The minimum direct gap of ZrS3 (P2_1/m) is to be brought to 7.01 eV, within 0.01 eV, by adjusting the strain along [100] under uniaxial stress. All runs use revM11 in VASP 6.6.1. The geometries were not optimised in these runs but taken from relaxations performed with HSE06+D3. Calculations are available only at the following settings: -2, -1, 0, +1 and +2 %.

The run at 0 % returns 7.07 eV.
Since the value is too high and the direction is not yet known, -2 % is tried next. The result is 7.13 eV.
On a linear estimate from the last two runs, about +2.0 % is required. The run at +2 %, closest to this, gives 7.01 eV.
The target is thereby reached within the tolerance, which ends the search after a total of three runs.